### Searching niobium-doped crystals that contain oxygen for a target change in volume per atom

Using UPET 0.3.1 with PET-OMat-S, we go through 10 niobium-doped crystals that contain oxygen, one at a time, to find a change in volume per atom of -0.44 % within 0.10 %. Earlier calculations give the distance to the site's neighbours of each candidate, listed below.

```json
[
  {"candidate": "Zr3HfO8", "crystal structure": "Pmm2", "defect": "Nb-doped, cell of 24 atoms", "mean distance to neighbours (Å)": 1.9978},
  {"candidate": "Sr2TiTaO6", "crystal structure": "I4/m", "defect": "Nb-doped, cell of 40 atoms", "mean distance to neighbours (Å)": 2.0496},
  {"candidate": "TiO2", "crystal structure": "I4/m", "defect": "Nb-doped, cell of 36 atoms", "mean distance to neighbours (Å)": 1.9261},
  {"candidate": "ZrHf3O8", "crystal structure": "Amm2", "defect": "Nb-doped, cell of 24 atoms", "mean distance to neighbours (Å)": 2.0350},
  {"candidate": "SiO2", "crystal structure": "P3_221", "defect": "Nb-doped, cell of 27 atoms", "mean distance to neighbours (Å)": 1.9183},
  {"candidate": "HfWO5", "crystal structure": "Pmma", "defect": "Nb-doped, cell of 28 atoms", "mean distance to neighbours (Å)": 1.9928},
  {"candidate": "ZrHfGe2O8", "crystal structure": "I-4", "defect": "Nb-doped, cell of 24 atoms", "mean distance to neighbours (Å)": 1.9186},
  {"candidate": "ZnSnO3", "crystal structure": "R-3", "defect": "Nb-doped, cell of 40 atoms", "mean distance to neighbours (Å)": 2.0474},
  {"candidate": "HfSiO4", "crystal structure": "I4_1/amd", "defect": "Nb-doped, cell of 36 atoms", "mean distance to neighbours (Å)": 2.1699},
  {"candidate": "ZrRuO4", "crystal structure": "Cmmm", "defect": "Nb-doped, cell of 24 atoms", "mean distance to neighbours (Å)": 2.0229}
]
```

Earlier results give us a hint for niobium-doped crystals that contain oxygen. Those whose distance to the site's neighbours is larger mostly have a change in volume per atom that is smaller, so we pick candidates with that in mind.

First up is Nb-doped ZrRuO4. Its change in volume per atom is 1.81 %.

Too high. We move to Nb-doped Sr2TiTaO6, whose distance to the site's neighbours is larger at 2.0496 Å, and get 0.10 %.

With the result above the target, the next choice is Nb-doped HfSiO4, which has a larger distance to the site's neighbours of 2.1699 Å. Its result is -0.49 %.

That lies close enough to -0.44 %, so this is the crystal the search was meant to find.